Which pressure brings the lattice parameter a of Al (P6_3/mmc) to its target value

For Al (P6_3/mmc) we set out to find the pressure at which its lattice parameter a reaches 2.7824 Å, within 0.0030 Å, by calculation with PBEsol in GPAW. The calculations could only be carried out at 0, 1.5, 3 and 6 GPa, so the answer has to be read from these settings.

We began at 0 GPa and obtained 2.8328 Å.

Since pressure usually shortens the lattice parameters, and the value found so far was too high, the search shifted to 3 GPa, where the result was 2.8022 Å.

Drawing a straight line through the two most recent results puts the target near 4.9 GPa. We therefore chose 6 GPa, which is as close as the settings allow, and found 2.7825 Å.

That is close enough to the target of 2.7824 Å, and no further runs were needed.